### Finding the pressure that gives Ga4As3P (P3m1) its desired lattice parameter c

The aim here is to find the pressure at which Ga4As3P (P3m1) attains a lattice parameter c of 13.156 Å, to within 0.020 Å. The answer comes from calculations with PW91, run in GPAW. Calculations are available only at the following settings: 0, 1.5, 3, 4.5 and 6 GPa.

A first calculation at 0 GPa yields 13.249 Å.

It is well established that pressure usually shortens the lattice parameters. As the current result was too high, the setting 1.5 GPa was the sensible next choice, and it returned 13.158 Å. That meets the target: at 1.5 GPa, the value is 13.158 Å, and the search ends after two runs.